The question to be answered is which of 12 crystals of two elements has a mean nearest-neighbour distance of 2.73 Å, within 0.05 Å. The mean nearest-neighbour distance is calculated for one candidate at a time with revPBE+D3(BJ) in CP2K.

The search is guided by the mean atomic mass, which is known for each candidate and given in the table below.

```
candidate,structure,mean atomic mass (u)
ZnS,wurtzite,49
RbBr,rock salt,83
Ag3Au,Cu3Au type,130
ZnF2,fluorite,34
RbBr,CsCl type,83
GeO2,I-42d,35
AuSn4,Ccce,134
PbTe,zinc blende,167
LaTe,rock salt,133
InSb,wurtzite,118
AgSe3,Im-3m,86
GaN,rock salt,42
```

Earlier results for crystals of two elements show a tendency for a higher mean atomic mass to go with a larger mean nearest-neighbour distance, and this tendency guides the search.

The search is begun with AuSn4, for which 2.88 Å is obtained. A value above the target calls for a crystal with a lower mean atomic mass. The choice falls on InSb (118 u), which yields 2.83 Å. The linear estimate from the last two results is a mean atomic mass of about 86 u. Since AgSe3, at 86 u, is the closest candidate remaining, it is calculated next, giving 2.73 Å. Since the target of 2.73 Å is met within the tolerance, this crystal is taken as the answer.